### Finding the biaxial strain in the (001) plane that gives TaC (rock salt) a chosen volume per atom

At which biaxial strain in the (001) plane does the volume per atom of TaC (rock salt) come to 11.22 Å³, within 0.02 Å³? The following runs with PET-OMAD-S in UPET settle this. In this workflow the setting can take the values -0.8, 0, +0.8 and +1.6 % and nothing in between.

At 0 %, the first calculation gives 10.94 Å³. The next run uses +0.8 %. It was chosen because the value so far is too low and because stretching a crystal usually gives it more volume. The result is 11.08 Å³. A straight line through the last two runs reaches the target at about +1.60 %. The nearest setting available is +1.6 %, which gives 11.23 Å³. This meets the target within the tolerance, and the search is complete after three runs.